For Ti2InC (P6_3/mmc), we look for the biaxial strain in the (0001) plane that brings the volume per atom to 15.078 Å³, allowing a tolerance of 0.030 Å³. Each run is a calculation with PBEsol in GPAW 26.7.0. It is worth stating the constraint explicitly: the only settings available for runs are -1, 0, +1 and +2 %.

We begin at -1 % and obtain 14.418 Å³. The value so far is too low. Since stretching a crystal usually gives it more volume, the next setting should lie on the side this indicates, and so we take 0 %, which gives 14.642 Å³. Treating the last two runs as lying on a straight line, the target falls at about +1.9 %. At +2 %, the nearest available setting, we find 15.094 Å³. That meets the tolerance, and we can stop after three runs.

It helps to have the runs side by side, so here they are in the order in which they were performed.

```
strain (%)  volume per atom (Å³)
-1                        14.418
0                         14.642
2                         15.094
```